The task is to find which of 14 sheets that contain tungsten has an ionisation energy of 5.719 eV, within 0.040 eV. We shall calculate the ionisation energy with r2SCAN in VASP 6.6.1, taking one candidate after another.

Here is the mean nearest-neighbour distance of each candidate, as found in earlier calculations.

```
candidate  mean nearest-neighbour distance (Å)
W2Te3S                                   2.564
WSeS                                     2.449
WMoSe2S2                                 2.446
WO2                                      2.044
WTeSe                                    2.607
W3MoSe8                                  2.534
W3Se4S2                                  2.464
WMoTe4                                   2.723
W3Te2S4                                  2.480
WMo2Se6                                  2.531
WMoSeS3                                  2.424
Nb2WSe6                                  2.568
W2SeS3                                   2.428
WMoTe3S                                  2.564
```

For sheets that contain tungsten, earlier results suggest that the ionisation energy is mostly lower where the mean nearest-neighbour distance is larger. This is our guide in choosing the next candidate.

We begin with WMoTe4, which gives an ionisation energy of 4.967 eV.

We are below the target, so we go to W3Se4S2, whose mean nearest-neighbour distance is smaller at 2.464 Å. This gives 5.476 eV.

Too low. Following the rule of thumb, we move to a smaller mean nearest-neighbour distance and try W2SeS3 (2.428 Å), which gives 5.729 eV.

The result is near enough to 5.719 eV, and this crystal is the one we wanted.